The elastic constant C11 of crystals that contain tantalum and the search for a target value

In this section I try to find which of 12 crystals that contain tantalum has an elastic constant C11 of 425 GPa to within 10 GPa, calculating the elastic constant C11 of one candidate after another with PET-OMAD-S in UPET.

Earlier calculations provide the formation energy of all the candidates, and these values are collected in the following table.

| candidate | formation energy (eV/atom) |
|---|---|
| Zr2TaC3 (I4/mmm) | −0.8923 |
| ZrHf2TaN4 (R-3m) | −1.7458 |
| TiTaCu2 (Heusler) | 0.0868 |
| Ta2Al5Cu (P4/mmm) | −0.2187 |
| TaVMoP3 (P-6) | −0.9134 |
| TiTaNbAl5 (P4/mmm) | −0.3094 |
| HfTaCN (P4/mmm) | −1.2764 |
| Ta2S5 (I4/mmm) | −0.4947 |
| TaNb (R-3m) | 0.3015 |
| TaSi5C6 (R3) | −0.0737 |
| Ta2AgRu (I4/mmm) | 0.0745 |
| ZrTaC2 (P4/mmm) | −0.8514 |

Since earlier results for crystals that contain tantalum show that a higher formation energy generally comes with a lower elastic constant C11, this was used as a guide in the search.

The first calculation was done for Ta2S5, and the result is 125 GPa. The result is too low, which points to a lower formation energy. The next candidate is therefore ZrHf2TaN4, with a formation energy of −1.7458 eV/atom, and it gives 428 GPa. This value is sufficiently close to the target, so this crystal is the one the search was aiming for.